I looked for the biaxial strain in the (0001) plane at which the mean nearest-neighbour distance of Bi2Se3 (R-3m) hits 2.909 Å (tolerance 0.002 Å), using PBE+D3(BJ) in VASP 6.6.1. Runs are only available at 0, +1, +2 and +3 %.

First run at 0 %, result 2.906 Å. Since stretching a crystal usually moves its atoms apart and the value so far is too low, +2 % is the next setting to try. It gives 2.922 Å. The target is bracketed by 0 % and +2 %. At +1 %, between them, the result is 2.914 Å. 0 % and +1 % sit next to each other and their results straddle 2.909 Å, but both fall outside the tolerance. The nearer one is 0 %, at 2.906 Å. A linear estimate between them gives roughly +0.4 %.

The table lists every run from above in the order it was made.

```
strain (%)  mean nearest-neighbour distance (Å)
0                                         2.906
2                                         2.922
1                                         2.914
```